# Screening crystals of space group R3m for a chosen value of the volume per atom

The task is to find, among 10 crystals of space group R3m, a crystal whose volume per atom is 17.652 Å³ to within 1.000 Å³. Candidates are computed one by one with r2SCAN in VASP. We already have the mean atomic mass for all candidates. These values are listed here.

\begin{tabular}{lr}
\hline
candidate & mean atomic mass (u) \\
\hline
In4BiSbP2 & 106.5 \\
Cs2HfI3Br3 & 118.3 \\
TaNbW2C3 & 96.8 \\
Cs2ZrI3Br3 & 108.6 \\
CuSiBiS & 83.2 \\
GaIn4As5 & 90.4 \\
CsGeI3 & 117.2 \\
Zn3CdHgS5 & 66.9 \\
Mg4Zn3O7 & 29.0 \\
Cs2TiI3Br3 & 103.8 \\
\hline
\end{tabular}

The choice is guided by what earlier results show for crystals of space group R3m, namely that a higher mean atomic mass mostly comes with a larger volume per atom.

Our first choice is CuSiBiS. Its volume per atom is 23.154 Å³.

That is too high, so next we take a crystal with a lower mean atomic mass: Zn3CdHgS5, whose mean atomic mass is 66.9 u. It gives 21.895 Å³.

The result lies above the target. We therefore move to Mg4Zn3O7, with a lower mean atomic mass of 29.0 u, and obtain 9.471 Å³.

There is no match, then. According to both the search rule and the results in hand, the crystal we want ought to have a mean atomic mass somewhere between 29.0 u and 66.9 u. None of the untried candidates lies between those values. Of everything computed, Zn3CdHgS5 came closest, at 21.895 Å³.